# Tuning the change in volume per atom of Ti3Al2Mo3C4 (P3m1) by pressure

At which pressure does the change in volume per atom of Ti3Al2Mo3C4 (P3m1) come to -1.32 %, within 0.20 %? We answer this with calculations using r2SCAN in VASP. The setup permits runs at 2.5, 5, 7.5 and 10 GPa. No intermediate or further settings enter the calculation.

The first run, at 5 GPa, gives -2.31 %. The result falls short of the target. We test 10 GPa to learn which way the value moves and get -4.36 %. The last two runs define a line that meets the target at roughly 2.6 GPa. We take the nearest setting, 2.5 GPa, and get -1.19 %. With this result inside the tolerance around the target of -1.32 %, the search concludes after three runs.